### A target formation energy among crystals that contain gallium

Among 12 crystals that contain gallium, one with a formation energy within 0.090 eV/atom of -0.895 eV/atom is sought. Calculations with MACE-MPA-0 in MACE 0.3.16 are run for one candidate at a time.

Each candidate's volume per atom comes from earlier calculations and is shown in the following table.

| candidate | volume per atom (Å³) |
|---|---|
| YGaIn2Te6 (P-6m2) | 35.7 |
| MnGaFePt (F-43m) | 13.8 |
| Ga5As3P2 (R3m) | 22.5 |
| AlGa3In4P8 (P3m1) | 23.7 |
| GaIn5AsN5 (Cm) | 17.1 |
| TiGaSb (Fdd2) | 18.1 |
| YSc2GaN4 (R-3m) | 11.8 |
| Sc3Al3GaB5N12 (P31m) | 9.5 |
| Ga3SbAsP (Cm) | 24.4 |
| Sc2AlGaSb4 (P3m1) | 32.9 |
| LaAl2GaO6 (R3) | 10.7 |
| YAlGaInO6 (R3) | 11.1 |

The choice of candidates follows a pattern seen in earlier results for crystals that contain gallium: a larger volume per atom mostly comes with a higher formation energy.

Starting with YGaIn2Te6, the calculation gives -0.362 eV/atom.

Since the value is above the target, a candidate with a smaller volume per atom is chosen: Sc2AlGaSb4, at 32.9 Å³. Its result is -0.248 eV/atom.

The result for Sc2AlGaSb4 moved away from the target, against the rule of thumb, so volume per atom is not all that counts. The search goes on. Since the value is above the target, a candidate with a smaller volume per atom is chosen: Ga3SbAsP, at 24.4 Å³. Its result is -0.296 eV/atom.

That is too high, so a crystal with a smaller volume per atom comes next: TiGaSb, with 18.1 Å³. It gives -0.338 eV/atom.

Too high. The search turns to MnGaFePt, whose volume per atom of 13.8 Å³ is smaller, and finds -0.303 eV/atom.

Contrary to the rule of thumb, MnGaFePt took the value further from the target. Clearly volume per atom does not decide everything, and the search continues. With the result too high, Sc3Al3GaB5N12 follows, having a smaller volume per atom of 9.5 Å³. It gives -0.913 eV/atom.

This crystal is the one that was looked for, found after six runs.